### Identification of a crystal with a specified substitution energy among lead-doped crystals

For 12 lead-doped crystals, the task is to find one whose substitution energy equals 0.909 eV within 0.200 eV, by calculating the substitution energy of single candidates in MACE with MACE-MPA-0.

The distance to the site's neighbours of each candidate is known from earlier calculations and is listed below.

| candidate | crystal structure | defect | mean distance to neighbours (Å) |
|---|---|---|---|
| LiMg2 | P-3m1 | Pb-doped, cell of 24 atoms | 3.212 |
| AlGaO3 | R-3 | Pb-doped, cell of 40 atoms | 2.204 |
| TiTaSi2C4 | P3m1 | Pb-doped, cell of 32 atoms | 2.263 |
| Li3TlTe3 | Pm-3m | Pb-doped, cell of 56 atoms | 3.052 |
| BiSbS3 | – | Pb-doped, sheet, cell of 20 atoms | 2.959 |
| GaAlN2 | R3m | Pb-doped, cell of 28 atoms | 2.191 |
| CdAs2 | I4_122 | Pb-doped, cell of 24 atoms | 2.926 |
| BN | zinc blende | Pb-doped, cell of 54 atoms | 1.939 |
| GeSb2Te3Se | – | Pb-doped, sheet, cell of 28 atoms | 3.186 |
| TaInSi2O8 | I-4m2 | Pb-doped, cell of 48 atoms | 2.330 |
| Ti | P6/mmm | Pb-doped, cell of 36 atoms | 3.027 |
| Cu6As2P3Br3 | R3 | Pb-doped, cell of 28 atoms | 3.115 |

Earlier results for lead-doped crystals show that those with a larger distance to the site's neighbours mostly have a lower substitution energy. This is used to guide the choice of candidates.

Starting with Pb-doped Ti, a value of 0.045 eV was obtained.

As the last result is too low, Pb-doped CdAs2, with a smaller distance to the site's neighbours (2.926 Å), was calculated next and gave 0.784 eV.

The target is met by Pb-doped CdAs2, at 0.784 eV. The search required two runs.